Finding the biaxial strain in the (0001) plane that sets the minimum direct gap of NaBiS2 (R-3m)

We seek the biaxial strain in the (0001) plane that brings the minimum direct gap of NaBiS2 (R-3m) to 1.84 eV. The tolerance is 0.01 eV. Calculations use r2SCAN+D3(BJ) in GPAW. Calculations are available only at -1.6, -0.8, 0, +0.8 and +1.6 %.

A first run at 0 % yields 1.90 eV. This is too high. One run does not show which way to go. A second run at −0.8 % gives 1.95 eV. A linear estimate from the last two runs gives about +0.96 %. We run at +0.8 %, the closest setting, and obtain 1.84 eV. The result lies within the tolerance. The search ends after three runs.